Which of 14 crystals that contain zinc has an effective hole mass of 0.795 mₑ, within 0.050 mₑ? Effective hole mass is calculated one candidate at a time with r2SCAN in VASP 6.6.1.

From earlier calculations, the candidates have the following band gaps.

| candidate | structure | band gap (eV) |
|---|---|---|
| Mg6ZnO7 | R-3m | 4.3 |
| ZnInSbTe | R3m | 0.6 |
| Zn3CdTe3Se | R3m | 1.4 |
| ZnGeAsP | I2_12_12_1 | 1.2 |
| Zn3Cd3TeS5 | P3m1 | 0.7 |
| ZnCd2SeS2 | P3m1 | 1.1 |
| Zn3MoN4 | P2_1 | 0.6 |
| Mg2ZnCd2Se2S3 | Cm | 2.1 |
| MgZn2N2 | P-3m1 | 0.7 |
| Mg3Zn2Cd3S8 | C2/m | 1.3 |
| Na6ZnSe2S2 | Cmc2_1 | 2.5 |
| Zn2CdO3 | Cmc2_1 | 0.7 |
| Ta2Zn4O9 | P-3c1 | 3.5 |
| ZnS | P3m1 | 2.7 |

The choice is guided by earlier results for crystals that contain zinc: where the band gap is larger, the effective hole mass is mostly larger.

Run 1 is Mg3Zn2Cd3S8, with effective hole mass at 0.557 mₑ. That is too low, so the next candidate has a larger band gap: Mg2ZnCd2Se2S3, with 2.1 eV. It gives 0.742 mₑ. By a straight line through the last two points, the target lies near 2.3 eV in band gap. Na6ZnSe2S2 (2.5 eV) is nearest and gives 0.749 mₑ. This crystal lies within tolerance of the target, and the search is complete.